A formation energy of -2.20 eV/atom is wanted, within 0.10 eV/atom. The candidates are 11 crystals that contain lanthanum. Each is calculated in turn, with PBEsol in the unnamed plane-wave code. Earlier calculations give the following values of volume per atom for the candidates.

```
candidate	structure	volume per atom (Å³)
LaAgO2	P6_3/mmc	18.934
LaAlGa	P-6m2	23.779
LaAl2FeO6	I-42m	9.984
La2O3	P-3m1	15.963
LaLuSc2O6	R32	12.548
LaTiAl2O6	P4/nbm	10.051
LaNbPb2O6	Fm-3m	15.755
SrLaFe2O6	R32	10.951
LaOF	P4/nmm	15.718
La4C4SO3	Cm	18.447
LaFeSi	P4/nmm	19.161
```

For crystals that contain lanthanum, earlier results indicate that volume per atom and formation energy mostly rise together. The candidates are chosen with this in mind. First, LaFeSi is calculated. The result is -0.63 eV/atom. This is too high. So a crystal with a smaller volume per atom is taken next: LaLuSc2O6, with 12.548 Å³. It gives -3.52 eV/atom. From a straight line through the last two results, about 15.568 Å³ is expected for the volume per atom. LaOF is nearest among those left, with 15.718 Å³. It gives -3.89 eV/atom. For LaOF, the value moved the wrong way. The volume per atom is therefore not the only factor. The search goes on. To raise the result, we selected LaAgO2, whose volume per atom of 18.934 Å³ was larger, and obtained -2.20 eV/atom. The crystal sought has therefore been found.